The question is which biaxial strain in the (110) plane brings the density of Rb2SnBr6 (Fm-3m) to 4.24 g/cm³, within 0.01 g/cm³. Calculations with PET-OMat-S+D3(BJ) in UPET answer it. The available settings are limited to -1.5, 0, +1.5 and +3 %.

First run, at +1.5 %: 4.08 g/cm³. Stretching a crystal usually lowers its density. With the value too low, the next run uses 0 % and gives 4.16 g/cm³. From a straight line through the two latest results, the target is expected near -1.5 %. At -1.5 %, the nearest setting available, the result is 4.24 g/cm³. This is within tolerance. The search ends.